Goal: among 11 crystals that contain nickel, one with a longitudinal speed of sound of 3.92 km/s, within 0.08 km/s. Candidates run one by one with MACE-MPA-0 in MACE 0.3.16. From earlier calculations, the candidates have the following volumes per atom.

| candidate | structure | volume per atom (Å³) |
|---|---|---|
| NbVNi6 | C2/m | 11.991 |
| MnZn4Ni3 | P4/mmm | 12.442 |
| MnFe2Ni7Pt2 | Pmmm | 12.206 |
| Ga3In5Ni4 | P-43m | 18.631 |
| Al4Ni3Cu3Ag2 | P3m1 | 13.402 |
| AlCo2Ni | P-6m2 | 11.607 |
| Ni2RuSi6 | P-3m1 | 14.021 |
| ZnFeCo2Ni4 | Pmm2 | 11.365 |
| FeCoNiPt | Pmmm | 12.604 |
| NiCu2Ag | P-3m1 | 13.402 |
| Co3Ni3PtW | P-4m2 | 11.998 |

Earlier results for crystals that contain nickel show that those with a larger volume per atom mostly have a lower longitudinal speed of sound. This guides the choice. Ni2RuSi6 first: 6.23 km/s. To bring the result down, Ga3In5Ni4 was tried, having a larger volume per atom of 18.631 Å³. It gives 3.89 km/s. This crystal lies within tolerance of the target, and the search is complete.